**Finding a crystal with a given volume per atom among crystals of three elements**

To find which of 10 crystals of three elements reaches a volume per atom of 10.423 Å³ within 0.700 Å³, candidates are calculated in turn with PBE in Quantum ESPRESSO.

The mean atomic mass is already known for each candidate and is listed in the following table.

```
candidate	mean atomic mass (u)
Ga2Ni3Sb2 (C2/m)	80
Co4Cu3Ag (I4/mmm)	67
Mn3GaN (Pm-3m)	50
ZrHfSe4 (I-4m2)	98
BePdF6 (R-3)	29
BeHg3Te4 (P-43m)	140
GaAlN2 (I-42d)	31
NiPtSi2 (P4mm)	77
CoNi3Si8 (C2/m)	38
NiMoSi (half-Heusler)	61
```

The search is guided by a trend seen in earlier results for crystals of three elements, where a higher mean atomic mass mostly comes with a larger volume per atom. Starting with ZrHfSe4, we obtain 27.241 Å³. To bring the value down toward the target, we move to a lower mean atomic mass with BePdF6, whose mean atomic mass is 29 u. Its result is 10.740 Å³. That value is close enough to the target of 10.423 Å³, so this crystal is the one sought.